One candidate at a time, the lattice parameter a of 8 crystals with the zinc-blende structure is calculated with rev-vdW-DF2 in VASP until one lies within 0.0300 Å of 6.1853 Å.

The following table gives the mean atomic mass of each candidate, which is already known.

```json
[
  {"candidate": "HgTe", "mean atomic mass (u)": 164},
  {"candidate": "HgSe", "mean atomic mass (u)": 140},
  {"candidate": "EuS", "mean atomic mass (u)": 92},
  {"candidate": "SmS", "mean atomic mass (u)": 91},
  {"candidate": "HgS", "mean atomic mass (u)": 116},
  {"candidate": "BeTe", "mean atomic mass (u)": 68},
  {"candidate": "GaF", "mean atomic mass (u)": 44},
  {"candidate": "GaAs", "mean atomic mass (u)": 72}
]
```

Earlier results for crystals with the zinc-blende structure show that those with a higher mean atomic mass mostly have a larger lattice parameter a, and this guides the choice.

For EuS, the first candidate, the lattice parameter a comes out as 6.4355 Å. This is too high, so a crystal with a lower mean atomic mass is next: BeTe, with 68 u. It gives 5.6478 Å. The last two results, joined by a straight line, point to a mean atomic mass near 84 u. Next is SmS, whose mean atomic mass of 91 u is closest, and it gives 6.4154 Å. According to a straight line through the last two points, a mean atomic mass of about 84 u should meet the target. The closest remaining choice, GaAs at 72 u, gives 5.7156 Å. After four runs, the screen ends without a match. Going by the results so far and the rule that guided the search, the wanted crystal should have a mean atomic mass between 72 u and 91 u, yet none of the untried candidates falls in that range. The closest result was that of SmS, with 6.4154 Å.